Target for this search: a lattice parameter a of 5.143 Å, within 0.010 Å, among 12 crystals of space group Pm-3. Candidates are calculated in turn with r2SCAN in the unnamed code.

The mean atomic mass is already known for each candidate and is listed below.

\begin{tabular}{lr}
\hline
candidate & mean atomic mass (u) \\
\hline
CuPtMo6 & 104.3 \\
Nb6CoRh & 89.9 \\
V6SiSn & 56.6 \\
Ti7Ir & 65.9 \\
Ta6RhIr & 172.6 \\
V6SnSb & 68.3 \\
PtRhMo6 & 109.2 \\
Mn6AlNi & 51.9 \\
PtIrMo6 & 120.4 \\
V6AlSn & 56.4 \\
Nb6AlIr & 97.1 \\
IrMo7 & 108.0 \\
\hline
\end{tabular}

For crystals of space group Pm-3, earlier results indicate that lattice parameter a is mostly larger where mean atomic mass is higher. The search uses this to pick candidates.

A first calculation on PtIrMo6 yields 4.977 Å. Too low. Next is Ta6RhIr, whose mean atomic mass of 172.6 u is higher, with a result of 5.139 Å. Here the result is within the tolerance around the target 5.143 Å, so this is the crystal sought.